Runs with PBEsol in VASP are used to locate the strain along [010] under uniaxial stress at which the volume per atom of SiSn (Cm) equals 26.456 Å³, within 0.020 Å³. The calculations can be done at -3, -2, -1 and 0 % and at no other settings.

Starting at -2 %, the result is 26.317 Å³.

Value too low at this point. Because stretching a crystal usually gives it more volume, the correction points toward -1 %. Run at -1 %: 26.448 Å³.

The target was 26.456 Å³, and this result is within tolerance. Done.